Among 16 crystals that contain rhodium, we search for a density of 10.580 g/cm³, with a tolerance of 0.200 g/cm³. The density is calculated for one candidate after another, with MACE-MPA-0 in MACE. The mean atomic mass of each candidate is already known. It is listed below.

```json
[
  {"candidate": "CdPtRhBi", "structure": "F-43m", "mean atomic mass (u)": 154.84},
  {"candidate": "GaRh5P", "structure": "P4/mmm", "mean atomic mass (u)": 87.89},
  {"candidate": "LiRhO2", "structure": "R-3m", "mean atomic mass (u)": 35.46},
  {"candidate": "RhRu", "structure": "P3m1", "mean atomic mass (u)": 101.99},
  {"candidate": "Al2CuRh3", "structure": "P4/mmm", "mean atomic mass (u)": 71.04},
  {"candidate": "RhB", "structure": "NiAs type", "mean atomic mass (u)": 56.86},
  {"candidate": "Rh3Pb2Se2", "structure": "R-3m", "mean atomic mass (u)": 125.87},
  {"candidate": "TiRh", "structure": "P4/mmm", "mean atomic mass (u)": 75.39},
  {"candidate": "Fe3RhN", "structure": "Pm-3m", "mean atomic mass (u)": 56.89},
  {"candidate": "RhSb3", "structure": "Im-3", "mean atomic mass (u)": 117.05},
  {"candidate": "FeRh2Sb", "structure": "I4/mmm", "mean atomic mass (u)": 95.86},
  {"candidate": "CuRh2Sn", "structure": "Heusler", "mean atomic mass (u)": 97.02},
  {"candidate": "LaRh3B2", "structure": "P6/mmm", "mean atomic mass (u)": 78.21},
  {"candidate": "TiAgRhRu", "structure": "F-43m", "mean atomic mass (u)": 89.93},
  {"candidate": "Al3RhIr2", "structure": "P-3m1", "mean atomic mass (u)": 94.72},
  {"candidate": "Al10Ni3PtRh", "structure": "Pm", "mean atomic mass (u)": 49.59}
]
```

Among crystals that contain rhodium, a higher mean atomic mass mostly goes with a higher density. This is known from earlier results. It guided my choice. The first candidate is TiRh. Its density comes out as 8.389 g/cm³. The result is below the target. The next candidate should have a higher mean atomic mass. We choose CuRh2Sn, at 97.02 u. It gives 10.700 g/cm³. The value is close enough to 10.580 g/cm³. This crystal is the answer.